We search for the pressure that sets the volume per atom of Si2GeSnO8 (P3) to 15.62 Å³ within 0.10 Å³. Each run uses r2SCAN in VASP. Calculations are available only at 0, 2, 4, 6 and 8 GPa.

We begin with 0 GPa, which gives 18.14 Å³. The current result is too high. It is known that pressure lowers the volume per atom. This points to 4 GPa, which yields 16.56 Å³. A linear estimate places the target near 6.4 GPa. The closest available setting is 6 GPa. The run gives 16.04 Å³. The last two runs define a straight line. This line meets the target at about 7.6 GPa. We use 8 GPa, the nearest available setting, and obtain 15.62 Å³. The target, 15.62 Å³, is thus met within the tolerance. In total the search took four runs.